## Selecting from crystals of three elements by elastic constant C33

The candidates are 12 crystals of three elements. The goal is an elastic constant C33 of 116 GPa, within 5 GPa. Each candidate is calculated separately with PBE+D3 in CP2K 2026.2. Each candidate has a volume per atom from earlier calculations. These values are collected in the following table.

| candidate | volume per atom (Å³) |
|---|---|
| In2SeS (R3m) | 28.3 |
| GaAlAs2 (P4/mmm) | 18.8 |
| AlInBi2 (R3m) | 36.0 |
| SnPbCl6 (R3) | 30.1 |
| In2TeSe (R3m) | 33.3 |
| CsRbCl2 (R-3m) | 41.9 |
| SiSnC2 (R3m) | 13.9 |
| K4HF3 (P4/mmm) | 19.9 |
| Al2TeSe2 (R-3m) | 23.6 |
| LaLuO3 (P3m1) | 14.7 |
| InAlSb2 (R3m) | 32.7 |
| Sb2Te2S (R3m) | 29.7 |

The choice of candidates is guided by earlier results for crystals of three elements. In these, the elastic constant C33 is mostly lower when the volume per atom is larger.

In2TeSe is calculated first. It gives 29 GPa. The value is too low. Al2TeSe2 is calculated next, because its volume per atom of 23.6 Å³ is smaller. The result is 40 GPa. This result is too low. The next candidate therefore has a smaller volume per atom. It is LaLuO3, with a volume per atom of 14.7 Å³. Its result is 115 GPa. The target of 116 GPa is met by this crystal. The search stops after three runs.